For Mo4Se7S (Pm), the biaxial strain in the (001) plane that gives a band gap of 0.47 eV within 0.03 eV is determined with r2SCAN+D3(BJ), using GPAW 26.7.0. No settings other than -3, -1.5, 0, +1.5 and +3 % can be used for runs.

The search is started at 0 %, where 0.92 eV is obtained. A second run at +1.5 % is needed, because the first value is too high and one run gives no direction. It yields 0.71 eV.

A linear estimate from the last two runs places the target at about +3.2 %. The run is made at +3 %, the nearest available setting, and gives 0.46 eV. This is within the tolerance, and the search ends after three runs.